Matching a set lattice parameter a for CsVMo2O8 (P-3m1) by varying the pressure

Runs with PBE+U in SIESTA are used to determine the pressure at which CsVMo2O8 (P-3m1) has a lattice parameter a of 5.624 Å, within 0.007 Å. The settings open to calculation are limited to 0, 2, 4 and 8 GPa.

The first run, at 0 GPa, gives 5.751 Å. At this stage the result is too high. It is known that pressure usually shortens the lattice parameters, so the search moved to 2 GPa, which gave 5.715 Å. A linear estimate from the last two runs puts the target at roughly 7.1 GPa. The closest setting available is 8 GPa, and it gives 5.620 Å. That is close enough to the target of 5.624 Å, and the search stops after three runs.